To find the share of Sc replaced by Al at which the longitudinal speed of sound of ScN (rock salt) comes to 9.914 km/s (within 0.100 km/s), I ran PET-OMAD-S+D3(BJ) calculations in UPET. The available runs are at 0, 25, 50, 75 and 100 %, and computing at any other setting was not possible.

First try: 50 %, which gives 10.585 km/s.

To see which way to go from a value that is too high, a second run at 0 % is needed. It gives 9.852 km/s. That matches 9.914 km/s within tolerance, so the search is done.